Strain along [100] under uniaxial stress required for a target mean nearest-neighbour distance in Si5Ge3 (Cm)

The question is which strain along [100] under uniaxial stress brings the mean nearest-neighbour distance of Si5Ge3 (Cm) to 2.373 Å, within 0.001 Å. Calculations with PBEsol in VASP 6.6.1 answer it. The available settings are limited to 0, +1, +2 and +3 %.

The first run, at 0 %, gives 2.367 Å.

Current result: too low. Because stretching a crystal usually moves its atoms apart, the search moves to +1 %. Result: 2.371 Å.

The step was in the right direction but too small. At +3 %, further along, the result is 2.376 Å.

By a linear estimate the target lies at about +1.8 %. The next run is at the nearest available setting, +2 %: 2.373 Å.

This is within tolerance. The search ends.